**A search among crystals that contain lead for a given formation energy**

The question is which of the 11 crystals that contain lead reaches a formation energy of −2.8274 eV/atom within 0.1000 eV/atom. Each candidate gets its own calculation with PBEsol in VASP 6.6.1. Earlier calculations provide the volume per atom of every candidate. The table shows them.

```
candidate   structure  volume per atom (Å³)
CdSi2PbO7          C2                 12.63
BaTi2PbO6      P4/mmm                 12.35
Si4Sn3Pb9        P3m1                 33.72
SrSn2PbO6       Fm-3m                 13.48
CaTi2PbO6        P4mm                 12.03
MoSnPbO6         P312                 14.31
Si2GeSn2Pb       P3m1                 28.35
Ba2PbO4        I4/mmm                 17.70
Si14GePb        P-42m                 21.12
VAg2PbO4        P-6m2                 15.51
CsRbPbCl6       F-43m                 30.45
```

In crystals that contain lead, volume per atom and formation energy mostly rise together, according to earlier results. So a larger volume per atom points to a higher formation energy. This guides the choice.

The first candidate is MoSnPbO6. Its formation energy comes out at −1.7193 eV/atom. That is too high. The next candidate has a smaller volume per atom. It is CaTi2PbO6, at 12.03 Å³, and it gives −2.8203 eV/atom. This is the crystal sought. The search took two runs.